This section searches for the strain along [001] under uniaxial stress that gives Sr3HfTi2O9 (P4/mmm) a density of 5.88 g/cm³, within 0.01 g/cm³, using r2SCAN in VASP 6.6.1. Calculations are available only at the following settings: -2.4, -1.2, 0, +1.2 and +2.4 %.

A first run at 0 % yields 5.96 g/cm³. The next run uses +1.2 %. It was chosen because the value so far is too high and because stretching a crystal usually lowers its density. The result is 5.92 g/cm³. A linear estimate based on the last two runs points to about +2.4 %. At +2.4 %, the closest setting available, we obtain 5.88 g/cm³. That is close enough to 5.88 g/cm³ to fall within the tolerance, and the search stops after three runs.